Among 10 crystals with the cubic perovskite structure that contain oxygen, which one has a minimum direct gap of 2.784 eV to within 0.090 eV? We calculate the minimum direct gap with HSEsol in the unnamed plane-wave code, taking one candidate at a time. The atomic positions and cell shapes had already been relaxed with PBE before the present calculations.

The known values of the mean atomic mass for all candidates are collected in the table below.

```
candidate	mean atomic mass (u)
PbZrO3	69.3
NaNbO3	32.8
PbTiO3	60.6
CaTiO3	27.2
HfPbO3	86.7
SnPbO3	74.8
LaAlO3	42.8
BaSnO3	60.8
YAlO3	32.8
BaTiO3	46.6
```

We know from earlier results that, within crystals with the cubic perovskite structure that contain oxygen, a higher mean atomic mass usually comes with a smaller minimum direct gap, and we let this guide the choice.

The first candidate is NaNbO3. Its minimum direct gap is 3.667 eV.

This is too high, so the next candidate should have a higher mean atomic mass. We take PbTiO3, with a mean atomic mass of 60.6 u, and obtain 2.721 eV.

The result agrees with the target within the tolerance, so the search ends with this crystal.